Screening crystals of three elements for a given longitudinal speed of sound

Which of 17 crystals of three elements has a longitudinal speed of sound of 9.0 km/s, within 0.2 km/s? We answer this by calculating the longitudinal speed of sound of one candidate after another with MACE-MPA-0+D3(BJ) in MACE 0.3.16. For each candidate, the volume per atom from earlier calculations is given below.

| candidate | volume per atom (Å³) |
|---|---|
| PaYO4 (I4_1/amd) | 12.9 |
| CdBi2O6 (Pmn2_1) | 14.6 |
| In8As5P3 (P2) | 27.6 |
| Sc3GaN4 (Cmmm) | 10.8 |
| SnSiO4 (I-4) | 17.8 |
| LiAgS (Cmcm) | 17.5 |
| In2SeS (Pmn2_1) | 24.7 |
| Al5As3P2 (R3m) | 21.7 |
| Al4AsP3 (Amm2) | 20.7 |
| CaZrO3 (cubic perovskite) | 14.2 |
| CsZnCl3 (cubic perovskite) | 24.9 |
| AlIn7N8 (Cm) | 15.0 |
| Sc3In2N5 (R-3m) | 11.7 |
| Na2GeS3 (Cmc2_1) | 24.4 |
| NaLi2Sb (P6_3mc) | 21.5 |
| GaBiO3 (cubic perovskite) | 11.7 |
| GaInO3 (R3c) | 11.2 |

For crystals of three elements, earlier results indicate that the longitudinal speed of sound is mostly lower where the volume per atom is larger. This trend guides the search.

As the first candidate, Al5As3P2 has a longitudinal speed of sound of 6.7 km/s. The value is too low. We therefore turn to CaZrO3, whose volume per atom is smaller at 14.2 Å³, and obtain 8.1 km/s. To raise the result, we select GaInO3, with a smaller volume per atom of 11.2 Å³. Its value is 6.3 km/s. The result for GaInO3 moved away from the target, against the rule of thumb, so the volume per atom is not the only factor. The search continues. Since the result falls short of the target, the next candidate has a smaller volume per atom. This is Sc3GaN4 (10.8 Å³), which gives 8.9 km/s. This matches the target of 9.0 km/s, so the search ends with this crystal.